Among 15 crystals of space group Cm that contain nitrogen, we look for one with a band gap of 1.3 eV within 0.1 eV, calculating candidates one at a time with WC in Quantum ESPRESSO 7.5. Prior to these calculations, the structures were relaxed with PBEsol. The mean atomic mass of each candidate is already known:

| candidate | mean atomic mass (u) |
|---|---|
| Y2Sc2Al3N7 | 31.9 |
| Hf2Ti3VN6 | 53.0 |
| Al2Ga3InN6 | 38.5 |
| LaSc5GaN7 | 38.0 |
| Al2GaIn3N6 | 46.0 |
| Al7As2P3N2 | 32.8 |
| YScN2 | 40.5 |
| Y3Al2InN6 | 43.3 |
| Sc2Al2GaInN6 | 34.4 |
| GaIn3N4 | 58.8 |
| YSc5GaN7 | 34.4 |
| TaNbN | 96.0 |
| SiGeN2O | 28.9 |
| Hf2Ti3TaN6 | 63.8 |
| In7As2P3N2 | 76.8 |

Since earlier results for crystals of space group Cm that contain nitrogen show that a higher mean atomic mass mostly goes with a smaller band gap, the choice follows this trend.

Al2Ga3InN6 comes first and gives 1.7 eV. The value exceeds the target, so Al2GaIn3N6, with a higher mean atomic mass of 46.0 u, comes next and gives 1.0 eV. Linearly, the last two results point to a mean atomic mass of about 42.8 u. Among the remaining candidates, Y3Al2InN6 (43.3 u) is closest. It gives 1.3 eV. This crystal matches the target of 1.3 eV within tolerance and is the one sought, found after three runs.